A search among crystals that contain oxygen for a wanted maximum zone-centre phonon frequency without LO shift

There are 12 crystals that contain oxygen to choose from. The aim is a maximum zone-centre phonon frequency without LO shift of 862 cm⁻¹, within 20 cm⁻¹. Candidates are calculated one after the other with PBE+D3 in SIESTA 5.4.2.

The table below gives the mean nearest-neighbour distance of each candidate, taken from earlier calculations.

| candidate | mean nearest-neighbour distance (Å) |
|---|---|
| ZnO (wurtzite) | 1.9956 |
| Lu2O3 (P-3m1) | 2.2309 |
| LiInO2 (I4_1/amd) | 2.2008 |
| LiAgO (I4/mmm) | 1.9810 |
| NaNO3 (R-3c) | 1.5046 |
| Lu2AlGaO6 (R3) | 1.9819 |
| As2IBrO2 (P4mm) | 2.4766 |
| BaO2 (I4/mmm) | 1.9072 |
| MgZnO2 (Cmmm) | 1.9670 |
| GaBiO3 (R-3c) | 2.0818 |
| ZnO (zinc blende) | 1.9908 |
| LiBiO3 (R-3) | 2.1167 |

Earlier results for crystals that contain oxygen show a pattern. Those with a larger mean nearest-neighbour distance mostly have a lower maximum zone-centre phonon frequency without LO shift. This guides the choice of candidates.

The first candidate is MgZnO2. Its maximum zone-centre phonon frequency without LO shift comes out as 590 cm⁻¹. The result lies below the target. We therefore turn to a crystal with a smaller mean nearest-neighbour distance: BaO2, at 1.9072 Å. Its value is 872 cm⁻¹. The result matches the target of 862 cm⁻¹. This crystal is the one sought.